**CaPt5 (P6/mmm): determination of the biaxial strain in the (11-20) plane required for a specified in-plane stress**

This memo sets out a search for the biaxial strain in the (11-20) plane giving CaPt5 (P6/mmm) an in-plane stress of 5.665 GPa within 0.600 GPa, using PET-OMat-S calculations in UPET. Only the settings -2, -1, +1 and +2 % are available for calculation.

The initial run was made at -1 % and gave -2.881 GPa. With the current result too low, the search moves to +1 %, because more stretching needs more tensile stress. The new value is 2.671 GPa. The last two runs, joined by a straight line, point to about +2.1 %. The run at +2 %, the nearest available, gives 5.309 GPa. That lies within tolerance, and no further runs are needed.